The strain along [001] under uniaxial stress is sought at which TiAl8CuRh2 (Cmmm) has a volume per atom of 17.6 Å³ within 0.1 Å³. Each run is a PET-OMAD-S calculation in UPET 0.3.1. The choice of setting is restricted to -1.5, 0, +1.5 and +3 %.

The first run, at 0 %, gives 17.2 Å³.

The current value is too low. It is known that stretching a crystal usually gives it more volume, so the search moves to +3 % and obtains 17.6 Å³.

The target 17.6 Å³ is met within the tolerance, which ends the search after two runs.